## A screen of crystals that contain hafnium for a given mean nearest-neighbour distance

The question here is which of the 14 crystals that contain hafnium comes to a mean nearest-neighbour distance of 2.6052 Å, to within 0.0300 Å. Calculations are done one candidate at a time, with PET-OMat-S in UPET. The table below gives the known mean atomic mass for every candidate.

```
candidate     structure  mean atomic mass (u)
Sr2HfSnO6         Fm-3m                    57
Hf2Si2TeS          P4mm                    95
Hf3As2S3          P-62m                    98
HfTa2Si9C12        P31m                    39
Zr2HfSiO8         P-4m2                    43
HfTiTa2Nb2C6       P3m1                    71
Zr3Hf3C2N4           Pm                    74
Hf4CN2           I4/mmm                   108
HfCoNiRu          F-43m                    99
ZrHfSi3Ge            Cm                    71
ZrHfTi2N4          Cmmm                    53
HfVIr2O8           C222                    62
Hf2TaC3          I4/mmm                    96
HfTi2C3           P-3m1                    52
```

Earlier work on crystals that contain hafnium suggests that their mean atomic masses and mean nearest-neighbour distances mostly rise together, a higher mean atomic mass going with a larger mean nearest-neighbour distance. That guided the selection here.

First candidate: HfTa2Si9C12, 1.9326 Å. With the result too low, the next choice is Hf3As2S3, which has a higher mean atomic mass (98 u). The calculation gives 2.5859 Å. This crystal meets the target within the tolerance, and the search finished after two runs.